# Tuning the uniaxial stress of TiW2MoS8 (P3m1) by strain along [11-20] under uniaxial stress

This search looks for the strain along [11-20] under uniaxial stress at which the uniaxial stress of TiW2MoS8 (P3m1) hits 5.144 GPa to within 0.600 GPa, using optB88-vdW as implemented in CP2K 2026.2. Calculations can be done at -3, -1.5, +1.5 and +3 %, and at no other setting.

The first run, at -1.5 %, gives -3.067 GPa. The value so far is too low. Since more stretching needs more tensile stress, the next setting to try is +3 %, which gives 5.252 GPa. This is close enough to the target of 5.144 GPa, and the search stops after two runs. By interpolation between the runs, 5.144 GPa exactly corresponds to about +2.94 %.